Determination of the biaxial strain in the (10-10) plane that sets the mean nearest-neighbour distance of In2CuAuSn4 (P-3m1)

The aim is to find the biaxial strain in the (10-10) plane at which In2CuAuSn4 (P-3m1) has a mean nearest-neighbour distance of 2.7709 Å, within 0.0010 Å. The mean nearest-neighbour distance is calculated with PBEsol in VASP. The settings at which a run can be performed are -2.4, -1.6, -0.8 and 0 %, and no intermediate values are available.

A first calculation at 0 % gives 2.7788 Å. With the result too high, the search turns to the side indicated by physics: stretching a crystal usually moves its atoms apart. Accordingly, -0.8 % is run next and returns 2.7710 Å. With this result inside the tolerance of the target, the search is complete.